# Finding a crystal with a given density among crystals that contain carbon

The question was which of 13 crystals that contain carbon had a density of 6.95 g/cm³, within 0.50 g/cm³. We calculated the density one candidate at a time, with PBEsol+D3(BJ) in VASP 6.6.1.

We already had the mean atomic mass for each candidate, as the table below shows.

| candidate | structure | mean atomic mass (u) |
|---|---|---|
| HfC | rock salt | 95.3 |
| WC | rock salt | 97.9 |
| VWC2 | R-3m | 64.7 |
| TiC | WC type | 29.9 |
| SiC | P6_3mc | 20.0 |
| LaC2 | I4/mmm | 54.3 |
| MgAl2C2 | P-3m1 | 20.5 |
| TiC | rock salt | 29.9 |
| WC | Cmmm | 97.9 |
| Ti2HC | R-3m | 27.2 |
| GeCN2 | R-3m | 28.2 |
| ZrC | rock salt | 51.6 |
| Sc2C | antifluorite | 34.0 |

Among crystals that contain carbon, earlier results showed a higher mean atomic mass mostly going with a higher density, and that guided which candidate we picked.

1. The search began with SiC, at 3.27 g/cm³.
2. Since the result was below the target, we moved to a higher mean atomic mass and took ZrC (51.6 u), which gave 6.88 g/cm³.

That matched 6.95 g/cm³, which made this the crystal we had been after.